# Crystals of space group R-3m: screening for a target effective hole mass

The task is to find which of 13 crystals of space group R-3m has an effective hole mass of 0.56 mₑ, within 0.03 mₑ. The effective hole mass is calculated for one candidate at a time with LDA in CP2K. The band gap of each candidate is known from earlier calculations and is listed below.

| candidate | band gap (eV) |
|---|---|
| Mg3Zn2O5 | 2.391 |
| Mg3ZnS4 | 1.483 |
| Al4C3 | 1.404 |
| Sc2Se3 | 0.898 |
| Si3Ge3N8 | 1.766 |
| Y2Ga5N7 | 0.799 |
| MgAl2Se2S2 | 2.131 |
| GaS | 1.403 |
| Mg3ZnSe4 | 0.645 |
| YScAl2N4 | 0.365 |
| Mg3ZnO4 | 3.236 |
| NaTlS2 | 0.651 |
| Ca6As3P | 0.745 |

Previous results for crystals of space group R-3m point to a common tendency, namely that a larger band gap mostly accompanies a larger effective hole mass. This informs the choice.

The first calculation, for Mg3Zn2O5, yielded 1.16 mₑ. The result exceeds the target. The next candidate is therefore YScAl2N4, whose band gap is smaller at 0.365 eV. Its result was 0.46 mₑ. The straight line through the two latest results met the target at a band gap of about 0.654 eV, and NaTlS2, at 0.651 eV, was the nearest candidate left. It gave 0.73 mₑ. A linear estimate from the last two results placed the target at a band gap of about 0.471 eV. The nearest candidate left was Mg3ZnSe4 (0.645 eV), which gave 0.54 mₑ. This identifies the crystal in question, and no further candidates were examined.